This part of the data set records a search for the share of Te replaced by Se that brings the lattice parameter c of AlAgSiTe4 (I-4) to 10.704 Å, to within 0.030 Å, using calculations with PET-OMAD-S in UPET. Calculations in this data set can be run only at 0, 25, 50, 75 and 100 %, and no intermediate settings are available.

Starting at 25 %, the value obtained is 11.144 Å. The value is above the target. Since one run alone does not tell in which direction to go, a second one follows at 0 %, giving 11.418 Å. A linear estimate from the last two runs places the target near 65 %, so the next run is made at the nearest available setting, 75 %. It yields 10.630 Å. Because the values at 25 % and 75 % lie on either side of the target, the next point is chosen at 50 %, between them. It gives 10.805 Å. Between the neighbouring settings 50 % and 75 % the result passes the target of 10.704 Å, but neither of them lands within the tolerance, and no setting satisfies the search. The nearest result belongs to 75 %, with 10.630 Å. Interpolating linearly between the two gives an estimate of about 64 %.